Which of 8 crystals that contain lead has a shear modulus of 21.2 GPa, within 2.0 GPa? The shear modulus is calculated with MACE-MPA-0 in MACE, one candidate at a time. The formation energy of each candidate is known from earlier calculations. The values are listed below.

```
candidate	structure	formation energy (eV/atom)
SiSn2Pb	R3m	0.215
GeSnPb4C4	Imm2	1.088
NbInPb2O6	Amm2	-1.903
CaAl2PbO6	P4/mmm	-2.362
Pb4TeSe2S	I4/mmm	-0.508
Ge3PbTe2Se2	C2/m	-0.214
SrGe2PbO6	Fm-3m	-1.895
BaPbO2	R-3m	-1.556
```

The choice follows a trend seen in earlier results for crystals that contain lead. Those with a higher formation energy mostly have a lower shear modulus.

1. The first candidate is SiSn2Pb. Its shear modulus comes out at 11.2 GPa.
2. Too low. The next candidate should have a lower formation energy. Pb4TeSe2S, at -0.508 eV/atom, gives 20.4 GPa.

This meets the target of 21.2 GPa, so the search ends here.